## Screening crystals that contain silicon by mean nearest-neighbour distance

Here the goal is a mean nearest-neighbour distance of 1.9124 Å, to within 0.0200 Å, among 11 crystals that contain silicon. I did the calculations one by one with GFN1-xTB in tblite.

I started from the mean atomic mass, which is known for all candidates:

```
candidate         mean atomic mass (u)
TiSi8SnC10 (Pm)                  25.57
Si3Sn (Pmma)                     50.74
SiGe7Sn2 (Cm)                    77.39
Si3Ge (P3)                       39.22
Si4GeSnN8 (Pm)                   29.70
SiGe7Sn2C10 (C2)                 44.70
Si3Ge4Sn2C (Cm)                  62.42
Si5GeC2 (Cm)                     29.63
SiSn (Ama2)                      73.40
SiGe7Sn4 (P3m1)                  84.28
Si4Ge3Sn3 (Cm)                   68.64
```

In earlier results for crystals that contain silicon, the ones with a higher mean atomic mass mostly had a larger mean nearest-neighbour distance, which is what I used here.

1. I began with Si3Ge. Its mean nearest-neighbour distance comes out at 2.4290 Å.
2. This is too high, so a crystal with a lower mean atomic mass is next: TiSi8SnC10, with 25.57 u. It gives 1.9237 Å.

That matches 1.9124 Å, so this is the crystal I was after, found in two runs.